The aim was to find the biaxial strain in the (010) plane at which Si7Ge4Sn3 (Cm) attained a density of 3.919 g/cm³ within 0.010 g/cm³. Calculations were performed with optB88-vdW in CP2K. Only the settings 0, +1.2, +2.4 and +3.6 % were available for the calculations.

We started at 0 % and obtained 4.072 g/cm³.

The value obtained so far was too high. Since stretching a crystal usually lowers its density, the search moved to +2.4 %, which gave 3.918 g/cm³. This value fell within the tolerance, so the search was concluded after two runs.